Which of 9 films that contain bismuth has an ionisation energy of 3.11 eV, within 0.08 eV? Runs with PBE in SIESTA test one candidate at a time. Table: band gap for each candidate, from earlier calculations.

\begin{tabular}{lrrr}
\hline
candidate & crystal structure & film & band gap (eV) \\
\hline
BiSeI(010) & Pnma & 4.2 Å & 2.1 \\
CaMg2Bi2(11-20) & P-3m1 & 9.5 Å & 0.7 \\
MgTiNi2Bi2(11-20) & R3m & 4.3 Å & 0.3 \\
Bi2Sb2Te3Se3(010) & Cm & 8.4 Å & 1.0 \\
SrCa2BiP(110) & P4/mmm & 9.2 Å & 0.2 \\
Bi2SO2(101) & I4/mmm & 7.4 Å & 1.8 \\
NbSi2BiO8(100) & I-4m2 & 3.4 Å & 1.2 \\
Sc2BiBrO4(101) & P4/mmm & 7.2 Å & 2.8 \\
BiSb3Te4Se2(010) & Cm & 4.2 Å & 1.5 \\
\hline
\end{tabular}

The choice uses a trend seen before in films that contain bismuth. Crystals of this kind with a larger band gap mostly have a higher ionisation energy. The search starts with Bi2SO2(101). Result: 4.74 eV. The last result is too high, so the search moves to a smaller band gap. MgTiNi2Bi2(11-20) (0.3 eV) gives 3.88 eV. This is too high. The next choice is SrCa2BiP(110), whose band gap is smaller, at 0.2 eV. It gives 3.11 eV. It meets the target of 3.11 eV within the tolerance. The search stops after three runs.